Determination of the biaxial strain in the (0001) plane that yields a prescribed density in CoNiPt2 (P3m1)

For CoNiPt2 (P3m1), the biaxial strain in the (0001) plane giving a density of 15.612 g/cm³ within 0.050 g/cm³ is searched for, using PBEsol as implemented in VASP. The settings considered here are restricted to -3, -1.5, 0, +1.5 and +3 %.

At 0 %, a value of 16.105 g/cm³ is obtained. It is known that stretching a crystal usually lowers its density. With the current value too high, the calculation was therefore repeated at +3 %, which yielded 15.599 g/cm³. With this value, the target of 15.612 g/cm³ is met within the tolerance, so the search was ended after two runs.